At which biaxial strain in the (100) plane does the density of ZrGeO4 (Pmn2_1) come to 5.469 g/cm³, within 0.020 g/cm³? Calculations with r2SCAN in VASP 6.6.1 are used to answer this. Calculations are available only at the following settings: -1.5, 0, +1.5 and +3 %.

A first calculation at 0 % gives 5.677 g/cm³.

Because stretching a crystal usually lowers its density, a value that is too high points the search towards +3 %, where the result is 5.457 g/cm³.

With 5.457 g/cm³ at +3 %, the target is reached.